Screening crystals that contain boron for a target volume per atom

The task is to find, among 11 crystals that contain boron, a crystal whose volume per atom is 8.9 Å³ to within 0.3 Å³. Each candidate is calculated in turn with RPBE+D3(BJ), using VASP 6.6.1. For each candidate we already know the mean atomic mass, as listed below.

| candidate | mean atomic mass (u) |
|---|---|
| BAs (zinc blende) | 42.9 |
| BPO4 (I-4) | 17.6 |
| BAs (Pmmm) | 42.9 |
| BN (zinc blende) | 12.4 |
| ZrB2 (P6/mmm) | 37.6 |
| BP (zinc blende) | 20.9 |
| TiB2 (P6/mmm) | 23.2 |
| HfB (rock salt) | 94.7 |
| BN (wurtzite) | 12.4 |
| BN (R3m) | 12.4 |
| HfB2 (P6/mmm) | 66.7 |

For crystals that contain boron, earlier results suggest that a higher mean atomic mass mostly goes with a larger volume per atom. This trend helps us decide which candidate to try next.

1. We begin the search with BN (zinc blende), obtaining a volume per atom of 5.7 Å³.
2. Because the value is below the target, we look for a higher mean atomic mass and take BAs (zinc blende) (42.9 u). Its result is 12.4 Å³.
3. A straight line through the last two results puts the target at a mean atomic mass of about 27.0 u. Nearest remaining: TiB2 (23.2 u), which gives 7.5 Å³.
4. Too low. A crystal with a higher mean atomic mass should bring us closer, so we try ZrB2 with 37.6 u, which gives 9.1 Å³.

This is the crystal we wanted, found after four runs.